Target: a band gap of 0.74 eV, within 0.06 eV, among 8 crystals with the zinc-blende structure. Each candidate is calculated separately with revPBE in PySCF 2.15.1. The calculations used structures previously relaxed with PBEsol. The following table gives the mean atomic mass, known beforehand, for every candidate.

```
candidate  mean atomic mass (u)
ZnSe                      72.18
HgS                      116.33
ZnTe                      96.49
AgCl                      71.66
ZnS                       48.72
WC                        97.93
AlAs                      50.95
InP                       72.90
```

Earlier results for crystals with the zinc-blende structure show that those with a higher mean atomic mass mostly have a smaller band gap. This guides the choice of candidates.

The search begins with ZnS, for which the calculated band gap is 2.29 eV. Above target, so the next choice is WC, with a higher mean atomic mass of 97.93 u. It yields 0.00 eV. Too low. Moving to a lower mean atomic mass, InP (72.90 u) is calculated next and gives 0.70 eV. This is within the tolerance of the target, so this crystal is the one sought.